Target band gap of MgZnO2 (R-3m): scan in strain along [0001] under uniaxial stress

For MgZnO2 (R-3m), the strain along [0001] under uniaxial stress is varied until the band gap is within 0.01 eV of 2.48 eV. All runs use PBEsol+D3 in SIESTA. The data set contains runs at -2, -1, 0, +1 and +2 % and at no other settings.

A first calculation at 0 % gives 2.43 eV. Too low. To find the direction, the next run is made at +1 %, giving 2.36 eV.

The last two runs, joined by a straight line, give an estimate of -0.7 %. At -1 %, the nearest setting available, the result is 2.48 eV. This is within the tolerance, and the search ends.

The following table lists every run described above, in order of execution.

| strain (%) | band gap (eV) |
|---|---|
| 0 | 2.43 |
| 1 | 2.36 |
| -1 | 2.48 |